Which of these 8 crystals of space group P4mm has a Young's modulus of 50.24 GPa, within 1.00 GPa? We find out by running rev-vdW-DF2 in VASP 6.6.1 on one candidate at a time.

Earlier calculations already give the formation energy of each candidate, so we list them here.

| candidate | formation energy (eV/atom) |
|---|---|
| SnPbO2 | -1.36 |
| ZnPbO2 | -1.18 |
| PbTiO3 | -2.55 |
| Fe2SeS | -0.46 |
| Ni2SeS | -0.30 |
| Cu2SeS | -0.12 |
| GeSnO2 | -1.33 |
| GePbO2 | -1.23 |

Here the formation energy helps us. For crystals of space group P4mm, earlier results show that a higher formation energy mostly means a lower Young's modulus, so we pick candidates accordingly. First up is Cu2SeS. It comes out at 35.33 GPa. Since we're below the target, we try Ni2SeS, with its lower formation energy of -0.30 eV/atom. It gives 38.44 GPa. We take a linear estimate through the last two results: a formation energy of about -0.98 eV/atom. The best match left is ZnPbO2, at -1.18 eV/atom, which gives 39.84 GPa. That is too low, so we pick a crystal with a lower formation energy: SnPbO2, at -1.36 eV/atom, which gives 50.66 GPa. We hit the target with SnPbO2, at 50.66 GPa, after four runs.